**Searching among crystals of space group P3m1 that contain carbon for a target formation energy**

The question is which of 11 crystals of space group P3m1 that contain carbon reaches a formation energy of -0.296 eV/atom, to within 0.060 eV/atom. Each candidate is calculated in turn using PBEsol in CP2K. Earlier calculations give the following values of volume per atom for the candidates.

```
candidate  volume per atom (Å³)
Si2Ge3C                   18.45
Hf2MoCN2                  11.14
Ti2MoCN2                   9.72
Nb2CN                     13.50
SrGeCO                    16.37
NbSi2C3                   11.62
TiAl2W3C2                 13.11
TiWC                      12.33
Zr2MoCN2                  11.50
ZrSiC2                    13.20
ZrGeC2                    14.30
```

Earlier results for crystals of space group P3m1 that contain carbon show that those with a larger volume per atom mostly have a higher formation energy. This was used to guide the choice of the next candidate. We start with Zr2MoCN2, which gives a formation energy of -1.240 eV/atom. Because this is too low, we move to a larger volume per atom and calculate ZrGeC2, whose volume per atom is 14.30 Å³. This gives 0.280 eV/atom. A linear estimate from the last two results points to a volume per atom of about 13.24 Å³. The closest remaining candidate is ZrSiC2, with 13.20 Å³, which gives 0.003 eV/atom. A straight line through the last two results puts the target at a volume per atom of about 12.01 Å³. Of the remaining candidates, TiWC comes nearest (12.33 Å³), and it gives -0.537 eV/atom. A straight line through the last two results suggests a volume per atom near 12.72 Å³. Of those remaining, TiAl2W3C2 (13.11 Å³) is closest, and it gives -0.281 eV/atom. This crystal is therefore the one the search was looking for.